We determine, through calculations with rev-vdW-DF2 in CP2K 2026.2, the pressure at which the minimum direct gap of Sr2AlBiO6 (Fm-3m) equals 0.650 eV within 0.020 eV. The calculations start from structures that had already been relaxed with r2SCAN. Runs were possible at 0, 3, 6 and 9 GPa and at no other settings, which limits the question to these points.

At 6 GPa, the initial run gives 0.809 eV. The result lies above the target, and with only one run the direction is unknown, so a second run follows at 9 GPa, giving 0.964 eV. The straight line through the two latest points crosses the target at about 2.9 GPa, and the nearest available setting, 3 GPa, yields 0.646 eV. This lies within the tolerance, so the search ends here.